## The formation energy of crystals that contain hafnium and a search for a set value

We search 11 crystals that contain hafnium for a formation energy of -0.924 eV/atom, allowing 0.100 eV/atom. One candidate at a time is calculated with WC in SIESTA 5.4.2.

Table: mean nearest-neighbour distance for each candidate, taken from earlier calculations.

```
candidate    structure  mean nearest-neighbour distance (Å)
HfTi3S7O          Amm2                                 2.25
ZrHfPd2Si4          Pm                                 2.51
Hf2AlC            R-3m                                 2.44
HfTi3S4O4         Cmmm                                 2.12
HfO2          P4_2/nmc                                 2.07
Zr2HfTiSO7          C2                                 2.04
Hf3Nb2MoN6       P-3m1                                 2.21
Hf2TiSnO8        I-42m                                 1.98
Zr2HfPb3O9        Cmmm                                 2.21
LuZrHf2           Pmm2                                 3.13
Zr2HfTiS4O4         C2                                 2.10
```

Earlier results for crystals that contain hafnium show that those with a larger mean nearest-neighbour distance mostly have a higher formation energy. This guides the choice of the next candidate.

Starting with Zr2HfTiSO7, the formation energy comes out as -3.089 eV/atom. This is too low, so the next candidate has a larger mean nearest-neighbour distance: ZrHfPd2Si4, at 2.51 Å. It gives -0.558 eV/atom. A straight line through the last two results puts the target at a mean nearest-neighbour distance of about 2.44 Å. Of the remaining candidates, Hf2AlC comes nearest, at 2.44 Å, and gives -0.732 eV/atom. A straight line through the last two points reaches the target at a mean nearest-neighbour distance near 2.36 Å. Closest among the rest is HfTi3S7O, with 2.25 Å, giving -1.632 eV/atom. Outcome of the search: no crystal found. The guiding rule, applied to the data collected, narrows the mean nearest-neighbour distance of the wanted crystal to the range from 2.25 Å to 2.44 Å. No candidate left untried has a mean nearest-neighbour distance inside it. Closest so far: Hf2AlC, at -0.732 eV/atom.